Which value of the biaxial strain in the (100) plane brings ZnBeTeSe (Pmm2) to the wanted density

The question was what biaxial strain in the (100) plane brings the density of ZnBeTeSe (Pmm2) to 4.92 g/cm³, give or take 0.02 g/cm³. I searched for the answer with PBE+D3(BJ) in the unnamed plane-wave code. I can't choose the setting freely. The runs can be done at 0, +1.2, +2.4 and +3.6 % and at no other values.

At 0 %, the first result was 5.24 g/cm³. The value so far was too high. Since stretching a crystal usually lowers its density, I knew which side to go to, and the next run at +1.2 % gave 5.13 g/cm³. From a linear estimate based on the last two results, the target should lie near +3.5 %. I ran the closest available setting, +3.6 %, and got 4.92 g/cm³. This meets the target of 4.92 g/cm³ within the tolerance, and I ended the search after three runs.

The table below collects the runs described above, in the order in which I made them.

```
strain (%)  density (g/cm³)
0                      5.24
1.2                    5.13
3.6                    4.92
```